### Locating a target value of minimum direct gap among crystals of two elements

We sought, among 15 crystals of two elements, a crystal with a minimum direct gap of 1.76 eV, within 0.20 eV. The minimum direct gap was calculated for one candidate at a time with DD-RSH-CAM in VASP. The atomic positions and cell parameters used were those obtained from a previous r2SCAN relaxation.

The mean atomic mass of each candidate is already known and is listed below.

| candidate | mean atomic mass (u) |
|---|---|
| AlAs (wurtzite) | 51 |
| HfO2 (Pca2_1) | 70 |
| ZrO2 (Pbcn) | 41 |
| Sc2O3 (C2/m) | 28 |
| BeTe (zinc blende) | 68 |
| ZrO2 (P4_2/nmc) | 41 |
| AlSb (wurtzite) | 74 |
| CdSe (wurtzite) | 96 |
| SiC (zinc blende) | 20 |
| SiC (wurtzite) | 20 |
| BeO (zinc blende) | 13 |
| In2O3 (R3m) | 56 |
| AsO2 (C2/c) | 36 |
| Ga2S3 (Cc) | 47 |
| AlSb (zinc blende) | 74 |

For crystals of two elements, earlier calculations indicate that the minimum direct gap is mostly smaller where the mean atomic mass is higher. This relation informed the order in which candidates were examined.

The first calculation, for Sc2O3, yields a minimum direct gap of 7.39 eV. Being above the target, this result points to a higher mean atomic mass. AlSb (wurtzite), with 74 u, was therefore calculated next and gives 1.57 eV. Its value matches the target of 1.76 eV within the tolerance, so this is the crystal being looked for.